Finding the strain along [11-20] under uniaxial stress for a set volume per atom in YB2 (P6/mmm)

Here, PBEsol calculations in GPAW locate the strain along [11-20] under uniaxial stress that gives YB2 (P6/mmm) a volume per atom of 11.63 Å³ to within 0.01 Å³. Only the settings -3, -2, -1 and 0 % are available for this search.

The search begins at 0 %, which yields 11.80 Å³. The current value is too high. It is known that stretching a crystal usually gives it more volume. This points the search to -1 %, and the run there gives 11.72 Å³. A straight line through the two latest results meets the target near -2.1 %. The closest available setting is -2 %, which gives 11.63 Å³. This meets the target of 11.63 Å³ within the tolerance, so no further run follows.